For NiRu2SiGe2 (P3m1), the pressure is to be found at which the change in volume per atom equals -3.706 % within 0.200 %. Runs are made with PBEsol in VASP 6.6.1. Only the settings 3, 6, 9 and 12 GPa can be used for runs.

The initial run is carried out at 12 GPa and gives -4.854 %. At the outermost setting used in the first run, the value came out too low, which leaves only the settings on one side. Of these, 9 GPa is taken next and gives -3.769 %. The target of -3.706 % is thus reached within the tolerance, and the search ends here.